# A target minimum direct gap among crystals of space group R-3m that contain sulfur

This search goes through 8 crystals of space group R-3m that contain sulfur one at a time, calculating the minimum direct gap with rVV10 in the unnamed plane-wave code, until one reaches 0.25 eV within 0.03 eV. From earlier calculations, the candidates have the following mean nearest-neighbour distances:

```
candidate,mean nearest-neighbour distance (Å)
ZrS2,2.5871
Bi2Te2S,3.0699
PbBi2Te2S2,3.0494
Sb2S3,2.7555
GeSnSb4S8,2.7620
PbAs2Te2S2,2.8606
GaS,2.3742
InS,2.5680
```

The choice is guided by earlier results for crystals of space group R-3m that contain sulfur: in these, a larger mean nearest-neighbour distance usually comes with a smaller minimum direct gap. First up is GaS: its minimum direct gap comes out at 1.02 eV. That is too high, so next is a crystal with a larger mean nearest-neighbour distance: GeSnSb4S8, at 2.7620 Å. It gives 0.39 eV. Linearly, the target should lie at a mean nearest-neighbour distance of about 2.8482 Å. The nearest remaining crystal is PbAs2Te2S2 (2.8606 Å), which gives 0.36 eV. The value is too high, so the next candidate, PbBi2Te2S2, has a larger mean nearest-neighbour distance (3.0494 Å). It yields 0.28 eV. This is the crystal sought, so the search ends here.